We sought to identify which of 13 crystals of space group Immm has a maximum zone-centre phonon frequency without LO shift of 676 cm⁻¹, to within 20 cm⁻¹, by calculating the maximum zone-centre phonon frequency without LO shift of one candidate at a time with PBE in the unnamed code.

Prior calculations have established the volume per atom of all the candidates, and we summarise them as follows.

\begin{tabular}{lr}
\hline
candidate & volume per atom (Å³) \\
\hline
Sn3Se2S & 26.8 \\
LiC & 11.8 \\
Zr3HfO8 & 13.0 \\
YSc2In2N5 & 12.8 \\
Ta3Mo2C5 & 10.9 \\
YSc2N3 & 12.6 \\
YGa2N3 & 11.6 \\
Zr2HfTiO8 & 12.4 \\
Ge3Se2S & 21.8 \\
MgPb2TeSe2 & 28.7 \\
Co4RuSi10 & 13.3 \\
Na2PtO2 & 14.1 \\
Li2PdO2 & 10.6 \\
\hline
\end{tabular}

In previous work on crystals of space group Immm, crystals with a larger volume per atom were found for the most part to have a lower maximum zone-centre phonon frequency without LO shift. This observation informed the order in which candidates were examined. The first candidate, Ge3Se2S, gave a maximum zone-centre phonon frequency without LO shift of 177 cm⁻¹. With the result below the target, the search moved to Na2PtO2, whose volume per atom is smaller at 14.1 Å³, and obtained 527 cm⁻¹. Fitting a straight line to the last two results suggests a volume per atom of roughly 10.8 Å³. Ta3Mo2C5, at 10.9 Å³, is the closest of the candidates left and gave 672 cm⁻¹. This crystal thus satisfies the target of 676 cm⁻¹ and concludes the search.